At which biaxial strain in the (010) plane does the in-plane stress of Si2GeO6 (C222) equal −1.607 GPa, within 0.300 GPa? Rigid-ion Morse calculations in LAMMPS 22 Jul 2025 are used to answer this. Runs are available at -1.6, -0.8, +0.8 and +1.6 % and at no intermediate or further settings.

Starting at +1.6 %, the calculated value is 2.875 GPa. It is known that more stretching needs more tensile stress. With the current value too high, this points to −0.8 % as the next setting. The run gave −1.475 GPa. This is within the tolerance, so the search ends after two runs.